Pressure as a means to set the lattice parameter a of Zn3Pt3Si2 (Pmmm)

This section finds the pressure at which Zn3Pt3Si2 (Pmmm) has a lattice parameter a of 3.861 Å, within 0.004 Å. The runs use PBEsol in VASP. The available runs are limited to 0, 4, 8 and 12 GPa.

The search starts at 0 GPa. This gives 3.917 Å.

The next run uses 8 GPa and gives 3.860 Å. This choice follows from the last result, which was too high, and from the fact that pressure usually shortens the lattice parameters. That is within the tolerance, so no further run is needed.